Calculations with PBE in GPAW are used to determine the thickness of a hydrogen-capped film with (111) faces at which the electron affinity of Ge (diamond) equals 4.205 eV, within 0.007 eV. Calculations can be carried out at the following settings only: 6.7, 10, 13.3 and 16.6 Å.

A first run is made at 6.7 Å, and a value of 4.098 eV is obtained. The first run is made at an extreme setting and yields a value that is too low. The remaining settings all lie on one side of it, so 10 Å is chosen next. The result is 4.191 eV. A further step in the same direction is needed. At 13.3 Å, the calculation gives 4.208 eV. The target of 4.205 eV is thus met within the tolerance, and the search is complete after three runs.